Calculations with PBE in VASP 6.6.1 were used to establish the pressure at which Tl (hcp) attained a Drude plasma energy of 8.110 eV, with a tolerance of 0.050 eV. The grid of settings comprised 0, 1.5, 3 and 4.5 GPa only.

A first calculation was made at 1.5 GPa and gave 7.442 eV.

A second run was needed to determine the direction, because the value was too low. At 0 GPa it gave 7.089 eV.

From the last two points, a linear estimate put the target at roughly 4.3 GPa. The closest setting, 4.5 GPa, was used next and gave 8.101 eV.

The run at 4.5 GPa gave 8.101 eV, which met the target of 8.110 eV.